Dependence of the volume per atom of W2MoO9 (Cmmm) on biaxial strain in the (100) plane

The target is a volume per atom of 15.8 Å³ ± 0.1 Å³ for W2MoO9 (Cmmm). The biaxial strain in the (100) plane is varied, and each setting is evaluated with MACE-MPA-0 in MACE. No settings other than -0.8, 0, +0.8 and +1.6 % are accessible in the calculations.

Starting at +1.6 % gave 16.1 Å³.

As the result is too high and stretching a crystal usually gives it more volume, the search was moved accordingly. With +0.8 %, 15.8 Å³ was obtained. This lies within the tolerance, and the search was completed.